## Finding the pressure that gives Ga4AsP3 (Amm2) a chosen mean nearest-neighbour distance

We want the mean nearest-neighbour distance of Ga4AsP3 (Amm2) to come to 2.34 Å, within 0.01 Å, and ask which pressure achieves this. The answer comes from PET-MAD-S 1.6 calculations in UPET. Only the settings 0, 1.5, 3 and 6 GPa are open to calculation, and no values in between can be tried.

The search opens with a run at 0 GPa, which gives 2.37 Å. So far the value is too high. Physics gives a clear hint here: pressure usually brings the atoms closer together. Following that hint, we move to 1.5 GPa and obtain 2.36 Å.

The result has moved towards the target without reaching it, so we go further, to 3 GPa, and find 2.34 Å. The run at 3 GPa, with 2.34 Å, meets the target, and we stop after three runs.